Which of 14 crystals of space group R3m has a Debye temperature of 409.0 K, within 9.0 K? The Debye temperature is calculated with PET-OMat-S in UPET, one candidate at a time. The table lists the mean nearest-neighbour distance of each candidate, taken from earlier calculations.

<table>
<tr><th>candidate</th><th>mean nearest-neighbour distance (Å)</th></tr>
<tr><td>In7As6P</td><td>2.6575</td></tr>
<tr><td>GaIn3SbAs3</td><td>2.6341</td></tr>
<tr><td>Mg7Te5Se2</td><td>2.7202</td></tr>
<tr><td>Ni4PdPt2</td><td>2.5523</td></tr>
<tr><td>Ta2AlC</td><td>2.3527</td></tr>
<tr><td>Zr3HfCN3</td><td>2.2826</td></tr>
<tr><td>Th2GdFe9</td><td>2.6140</td></tr>
<tr><td>CdCuS2</td><td>2.3572</td></tr>
<tr><td>Hf2Nb2N3</td><td>2.2289</td></tr>
<tr><td>Al4As3P</td><td>2.4426</td></tr>
<tr><td>Al6InSb7</td><td>2.7054</td></tr>
<tr><td>ZnHg3Se3S</td><td>2.5211</td></tr>
<tr><td>CrWMoC2</td><td>2.0604</td></tr>
<tr><td>Y5Ga2N7</td><td>2.1469</td></tr>
</table>

Among crystals of space group R3m, a larger mean nearest-neighbour distance has mostly gone with a lower Debye temperature in earlier results. The choice of candidates follows this.

The search starts with Zr3HfCN3, which gives 583.3 K. This is too high, so a crystal with a larger mean nearest-neighbour distance is next: Th2GdFe9, with 2.6140 Å. It gives 238.2 K. A linear estimate places the target at a mean nearest-neighbour distance of about 2.4500 Å. Among those not yet calculated, Al4As3P comes closest with 2.4426 Å. It yields 410.3 K. This is the crystal sought. The search ends after three runs.